Picking one of the films that contain cadmium by its band gap

The goal is a band gap of 1.11 eV, within 0.07 eV, among 11 films that contain cadmium. The candidates are calculated one by one with PBEsol in Quantum ESPRESSO. We start from the mean nearest-neighbour distance of each candidate, which earlier calculations provide, as shown in the following table.

| candidate | crystal structure | film | mean nearest-neighbour distance (Å) |
|---|---|---|---|
| LiZn2CdPt4(110) | – | 8 Å, Li at the surface | 2.600 |
| CdGeO3(11-20) | R-3c | 7.9 Å | 1.932 |
| Tl2Cd3Au5(11-20) | – | 8 Å, Tl at the surface | 2.819 |
| CdHgSeS(11-20) | R3m | 4.2 Å | 2.487 |
| Cd2TeSe(100) | P4/nmm | 6.3 Å | 2.723 |
| CdPbSeS(11-20) | R3m | 4.1 Å | 2.568 |
| CdPb4Te4S(11-20) | R3m | 6.6 Å | 2.856 |
| HgCdTe2(11-20) | P3m1 | 9.2 Å | 2.769 |
| CdPb(0001) | – | 12 Å, Cd at the surface | 3.342 |
| Cd2SeS(110) | P4/mmm | 11.1 Å | 2.687 |
| Zn3Cd2S5(11-20) | R3m | 5.9 Å | 2.312 |

To pick candidates, we rely on what earlier results for films that contain cadmium show: those with a larger mean nearest-neighbour distance mostly have a smaller band gap.

1. A first calculation for Tl2Cd3Au5(11-20) gives a band gap of 0.00 eV.
2. Below target. A candidate with a smaller mean nearest-neighbour distance is taken: Zn3Cd2S5(11-20), mean nearest-neighbour distance = 2.312 Å, giving 2.27 eV.
3. Drawing a straight line through the two latest results suggests a mean nearest-neighbour distance of roughly 2.571 Å. The closest remaining crystal is CdPbSeS(11-20), at 2.568 Å, which yields 1.79 eV.
4. Because the result is too high, we choose HgCdTe2(11-20) next, whose mean nearest-neighbour distance of 2.769 Å is larger. Its value is 1.14 eV.

That matches the target of 1.11 eV closely enough, and this crystal is the one the search was after.